This search concerns Cs3ZnCl5 (I4/mcm). We want the strain along [110] under uniaxial stress at which its density is 3.449 g/cm³, within 0.005 g/cm³. All runs use MACE-MPA-0+D3(BJ) in MACE 0.3.16. You can run the calculation at -3, -1.5, 0, +1.5 and +3 %, but at no other setting.

The first run is at 0 %. It gives 3.423 g/cm³. So far the result is too low. We use a known fact here: stretching a crystal usually lowers its density. This points to -1.5 %, which gives 3.448 g/cm³. We are close enough to 3.449 g/cm³ now, so we stop. In total we made two runs.